## SnPbSeS (R3m): finding the right biaxial strain in the (0001) plane for a target mean nearest-neighbour distance

Here's the question. At what biaxial strain in the (0001) plane does the mean nearest-neighbour distance of SnPbSeS (R3m) reach 2.9600 Å, within 0.0030 Å? We answer it with PET-MAD-S 1.6 calculations in UPET. The choices are -2, -1, 0, +1 and +2 %. Those are the only settings we can run.

Start with 0 %. It comes out at 2.9705 Å. The last value was too high. We know stretching a crystal usually moves its atoms apart. That tells us the side to search. -1 % is next, and it gives 2.9616 Å. That is within the tolerance. We stop here.